### Which of the crystals of space group Fmmm has the wanted Fermi velocity?

Among 11 crystals of space group Fmmm, one with a Fermi velocity of 3.6 ×10⁵ m/s, within 0.2 ×10⁵ m/s, is wanted. The calculations are done with PBEsol in FLEUR, candidate by candidate.

The table below lists the mean atomic mass of each candidate, which is already known.

```
candidate  mean atomic mass (u)
Fe2Co                     56.87
MnFe2                     55.54
TiW2                     138.52
NbW2                     153.53
TaW2                     182.88
ReMo2                    126.04
WMo2                     125.25
TaMo2                    124.28
Ta2Mo                    152.62
VW2                      139.54
AlW2                     131.55
```

We can narrow the search with a trend seen in earlier results for crystals of space group Fmmm: those with a higher mean atomic mass mostly also have a higher Fermi velocity.

The search starts with MnFe2, which gives 3.0 ×10⁵ m/s.

Since the result is below the target, we look for a higher mean atomic mass. Fe2Co, at 56.87 u, gives 3.6 ×10⁵ m/s.

Since this is close enough to 3.6 ×10⁵ m/s, we have found the crystal and stop here after two runs.